### Target Fermi velocity of InAg (WC type) and the corresponding strain along [11-20] under uniaxial stress

Calculations with r2SCAN in VASP were used to find the strain along [11-20] under uniaxial stress at which InAg (WC type) attains a Fermi velocity of 11.695 ×10⁵ m/s, within 0.010 ×10⁵ m/s. Calculations can be performed only at the following settings: 0, +0.75, +1.5 and +2.25 %.

A first run was made at +2.25 % and gave 11.553 ×10⁵ m/s.

With the first run placed at the end of the range and its value found to be too low, the settings on one side were excluded. The calculation at +0.75 % followed and gave 11.690 ×10⁵ m/s. This result is within the tolerance, so the search was concluded.